Worked example: tuning the change in volume per atom of AlGaAsP (Pmc2_1) through the pressure

Using VASP and PBEsol, we search for the pressure at which AlGaAsP (Pmc2_1) reaches a change in volume per atom of -0.574 % within 0.090 %. Calculations are available only at the following settings: 0.5, 1, 1.5 and 2 GPa.

A first calculation at 1.5 GPa returns -1.826 %. This is too low. With one point we cannot tell which way to go, so a second run is made at 1 GPa. It gives -1.234 %.

The linear estimate from the last two runs is about 0.44 GPa. Taking the nearest setting, 0.5 GPa, we find -0.625 %. That value lies close enough to the target of -0.574 %, and the search stops after three runs.